Matching a wanted band gap within crystals of two elements

The task is to find, among 10 crystals of two elements, a crystal with a band gap of 6.65 eV to within 0.20 eV. Each candidate is calculated in turn with evGW@r2SCAN in VASP. All structures had previously been relaxed with r2SCAN+rVV10, a different method from the one used for the properties.

The candidates and their known mean atomic mass are listed below.

```
candidate          mean atomic mass (u)
Te2C (rutile)                      89.1
SnSe (Pnma)                        98.8
Se2C (rutile)                      56.7
WS2 (P6_3/mmc)                     82.7
WSe2 (P6_3/mmc)                   113.9
WTe2 (P6_3/mmc)                   146.3
GeH4 (P2_12_12_1)                  15.3
MoO3 (Cmcm)                        36.0
BN (P6_3/mmc)                      12.4
CS2 (rutile)                       25.4
```

Since earlier results for crystals of two elements show a higher mean atomic mass mostly accompanying a smaller band gap, the search among them relied on this tendency.

We begin with Se2C, which gives 4.80 eV.

This is too low, so a crystal with a lower mean atomic mass comes next: CS2, whose mean atomic mass is 25.4 u. It gives 6.15 eV.

From the last two results, a linear estimate suggests a mean atomic mass of about 13.8 u. Among the remaining crystals, BN (12.4 u) lies nearest and gives 6.71 eV.

Since this result lies within the tolerance, the crystal is the one sought, and no further candidates were needed.